The biaxial strain in the (110) plane at which MnIr (P4/mmm) reaches a desired density of states near the Fermi level

We look for the biaxial strain in the (110) plane that brings the density of states near the Fermi level of MnIr (P4/mmm) to 1.13 states/eV per atom, within 0.01 states/eV per atom, using PBE calculations in VASP. Only the settings -2.4, -1.2, 0, +1.2 and +2.4 % are available for calculation.

A first calculation at 0 % yields 1.05 states/eV per atom. We are below the target but cannot yet tell which way to move, so the next run uses -2.4 % and returns 0.99 states/eV per atom. Fitting a straight line to the last two runs, we expect the target at about +3.2 %. The run at +2.4 %, the nearest setting, returns 1.13 states/eV per atom. This one is within the tolerance, and the search finishes.